The task is to find the biaxial strain in the (001) plane at which FeNiB2 (Pmn2_1) has a volume per atom of 7.850 Å³, within 0.020 Å³. The runs use PET-MAD-S 1.6 in UPET. The setting must be one of -2.4, -1.2, 0, +1.2 and +2.4 %, as no other runs are possible.

The first run, at −2.4 %, gives 7.498 Å³. Next step: 0 %, chosen because the value is too low and stretching a crystal usually gives it more volume. This run gives 7.716 Å³. A straight line through the last two runs reaches the target at about +1.5 %. The nearest available setting is +1.2 %, which gives 7.841 Å³. That result is close enough to the target of 7.850 Å³, and the search stops after three runs.